### The mean nearest-neighbour distance of WPI (single layer) as a function of biaxial strain in its plane

We want to find the biaxial strain in its plane at which the mean nearest-neighbour distance of WPI (single layer) comes to 2.5647 Å, to within 0.0010 Å, and use PBE calculations in CP2K 2026.2 for this purpose. It is worth keeping in mind that the runs are limited to a fixed set of settings, namely -3, -1.5, 0, +1.5 and +3 %.

The first run, at 0 %, gives 2.5786 Å.

Our current result is too high. We know from physics that stretching a crystal usually moves its atoms apart. This points to -1.5 % as the next setting, and the calculation gives 2.5716 Å.

A straight line through the last two runs reaches the target at about -3.0 %. The nearest setting available is -3 %, which gives 2.5647 Å.

This is within the tolerance of the target, so the search ends here.